Choosing biaxial strain in the (0001) plane to set the mean nearest-neighbour distance of CoPtO2 (R-3m)

At which biaxial strain in the (0001) plane does the mean nearest-neighbour distance of CoPtO2 (R-3m) reach 1.916 Å, within 0.001 Å? I answer this with SCAN calculations in VASP. I can run calculations only at the following settings: -1.2, 0, +1.2 and +2.4 %.

Run one, at +2.4 %: 1.931 Å. The value so far is too high. Since stretching a crystal usually moves its atoms apart, I moved to 0 %, which gives 1.916 Å. This result lies within the tolerance of the target, and I stop after two runs.